## Finding the pressure that gives Y3AlO6 (R3) the wanted maximum zone-centre phonon frequency without LO shift

This search concerns Y3AlO6 (R3). We want the pressure at which its maximum zone-centre phonon frequency without LO shift is 659.3 cm⁻¹, within 4.0 cm⁻¹. All runs use PBEsol in VASP. You can run the calculation at 0, 3, 6, 9 and 12 GPa, but at no other setting.

The search starts at 0 GPa, with a result of 642.3 cm⁻¹. The result of the first run, at an end setting, is too low. This leaves settings on one side only. So 3 GPa is the next choice. It gives 661.8 cm⁻¹. This is within the tolerance, so the search ends. If we interpolate between the runs, we get exactly 659.3 cm⁻¹ at about 2.62 GPa.